# Finding the pressure that gives Hf2Ta3C5 (R-3m) a chosen mean nearest-neighbour distance

The question here is which pressure gives Hf2Ta3C5 (R-3m) a mean nearest-neighbour distance of 2.245 Å, to within 0.001 Å. Calculations with PBE, run in CP2K, are used to answer it. Within this protocol, a run can be made at each of 0, 1.5, 3 and 4.5 GPa, and at no setting outside this list.

A first calculation at 0 GPa returns 2.249 Å. The present result is too high, and pressure usually brings the atoms closer together. This points to 1.5 GPa as the next setting. There the value comes out at 2.245 Å. That is within the tolerance, and no further run is needed.